Films with (010) faces: identification of a crystal with a specified ionisation energy

Which of 11 films with (010) faces has an ionisation energy of 2.33 eV, within 0.20 eV? The ionisation energy is calculated with RPBE in SIESTA, one candidate at a time. Geometries: relaxed earlier with PBE.

The table below lists the band gap for each candidate, as obtained in earlier calculations.

| candidate | crystal structure | film | band gap (eV) |
|---|---|---|---|
| NbVO5(010) | Cm | 5.6 Å | 2.09 |
| ZrO2(010) | P2_1/c | 7.9 Å | 2.33 |
| Ba3Cd2As4(010) | C2/m | 4.7 Å | 0.63 |
| Ge2N2O(010) | Cmc2_1 | 5.8 Å | 1.50 |
| Sc2TiSiO7(010) | Cm | 4.4 Å | 3.06 |
| Na3ScCl6(010) | P2_1/c | 10.8 Å | 3.26 |
| ScAl3Ga2N6(010) | C2/m | 8.9 Å | 0.29 |
| SiGeN2O(010) | Cm | 7.5 Å | 1.52 |
| GaCuTeSe(010) | Cc | 8.3 Å | 1.22 |
| YSc2N3(010) | C2/m | 14.8 Å | 0.15 |
| GeSnN2(010) | Ima2 | 11.7 Å | 0.62 |

For films with (010) faces, a larger band gap has mostly been found together with a higher ionisation energy in earlier results. The next candidate was selected on this basis.

1. First run, SiGeN2O(010): ionisation energy 6.19 eV.
2. Since the result is too high, YSc2N3(010) follows, its band gap being smaller at 0.15 eV. It gives 2.24 eV.

This crystal is the one sought, and the search ends here.